# Search for the pressure that yields a specified volume per atom in Sr2TaAlO6 (P4/mmm)

Calculations with r2SCAN, performed in VASP 6.6.1, are used to find the pressure that brings the volume per atom of Sr2TaAlO6 (P4/mmm) to 11.72 Å³ within 0.02 Å³. Only the settings 0, 2, 4, 6 and 8 GPa could be sampled in the runs.

The search is started at 0 GPa, which yields 12.08 Å³. The last value was found to be too high. This points to the side of 2 GPa, because pressure lowers the volume per atom, and a value of 11.95 Å³ was obtained with that setting. The straight line through the two latest values crosses the target at roughly 5.5 GPa. Accordingly, 6 GPa is chosen as the nearest available setting, and 11.72 Å³ is obtained. The result therefore agrees with the target of 11.72 Å³ within the tolerance, so no further runs were made. In total, three runs were required.